The aim here is to find the share of S replaced by Se at which CdS (rock salt) has a Poisson's ratio of 0.3009, within 0.0005. The Poisson's ratio was calculated with MACE-MPA-0 in MACE. The setting can take only the values 0, 25, 50, 75 and 100 %, and no other values were available for the calculations.

At 0 %, the first calculation yields 0.3117. Because the first run was made at an extreme setting and its value came out too high, the search can move in one direction only. With 25 %, the result is 0.3063. Fitting a straight line to the last two points gives an estimate of about 50 %. The next run is at the nearest available setting, 50 %, and gives 0.3036. A straight line through the last two runs reaches the target at about 75 %. The nearest available setting is 75 %, which gives 0.3024. The last step helped but was not large enough. A run further on, at 100 %, gives 0.3000. The target of 0.3009 lies between the results for the neighbouring settings 75 % and 100 %, but neither result is within the tolerance. The closest is 100 %, with 0.3000. A straight line between the two results reaches the target at about 91 %.